We want the share of W replaced by Re at which the volume per atom of W3MoO12 (P4mm) reaches 13.297 Å³, within 0.030 Å³. PBEsol calculations in Quantum ESPRESSO 7.5 answer this. Only a fixed set of settings is available: 0, 33.3, 66.7 and 100 %.

Run one uses 33.3 % and yields 13.693 Å³. The result lies too high. A single run cannot show the trend. We test 100 % and get 13.278 Å³.

This meets the target of 13.297 Å³. The search ends. Between the runs, exactly 13.297 Å³ lies at about 96.9 %.